## Finding the biaxial strain in the (001) plane that gives TaCuS3 (Pnma) a set density

PBEsol calculations in VASP 6.6.1 are used to find the biaxial strain in the (001) plane at which TaCuS3 (Pnma) has a density of 5.845 g/cm³, to within 0.005 g/cm³. The available settings are 0, +0.5, +1 and +1.5 %, and no runs can be made at other values.

Run 1 at 0 % yields 5.950 g/cm³. Current value: too high. It is known that stretching a crystal usually lowers its density. This points to +1 % as the next setting, and it gives 5.879 g/cm³. From a linear estimate, the target lies at about +1.48 %. Running the nearest setting, +1.5 %: 5.843 g/cm³. That is near enough to 5.845 g/cm³, so the search ends after three runs.